### Setting strain along [001] under uniaxial stress to obtain a target uniaxial stress for GaBi (zinc blende)

At which strain along [001] under uniaxial stress would the uniaxial stress of GaBi (zinc blende) come to 0.31 GPa, within 0.06 GPa? This was determined by PBEsol+D3(BJ) calculations in GPAW. Calculations could be carried out only at -1.6, -0.8, +0.8 and +1.6 %.

A first calculation was made at +1.6 %. The result was 0.63 GPa. At this point the result was too high. It is known that more stretching needs more tensile stress. The search therefore moved to -0.8 %, which gave -0.30 GPa. The last two runs, joined by a straight line, pointed to about +0.77 %. At +0.8 %, the closest available setting, the result was 0.31 GPa. This was within the tolerance of the target, and the search ended after three runs.